The task was to find which of 10 crystals that contain hafnium had a band gap of 0.97 eV, within 0.20 eV. The band gap was calculated with PBEsol in Quantum ESPRESSO 7.5 for one candidate at a time. Before these calculations, all structures had been relaxed with PBE. Before the search began, the mean atomic mass of each candidate was known. It is given below.

```
candidate  structure  mean atomic mass (u)
ZrHf3O8        P-4m2                    63
ZrHfC2          R-3m                    73
KScHf2O6        Amm2                    54
Zr3HfS8        P-42m                    59
Hf2SiGeO8         Cm                    49
HfSn3O8         Pmmm                    55
Zr2HfCN2        P3m1                    67
HfTiO4            Pc                    48
HfNb2N3       I4/mmm                    68
HfTiO4        P2_1/m                    48
```

Since earlier results for crystals that contain hafnium mostly paired a higher mean atomic mass with a smaller band gap, this was used to decide which candidate to try.

1. The first candidate was HfSn3O8, with a calculated band gap of 1.27 eV.
2. The value was too high. The next candidate therefore had a higher mean atomic mass: Zr3HfS8, with 59 u, which gave 0.86 eV.

This crystal was therefore the one sought, found after two runs.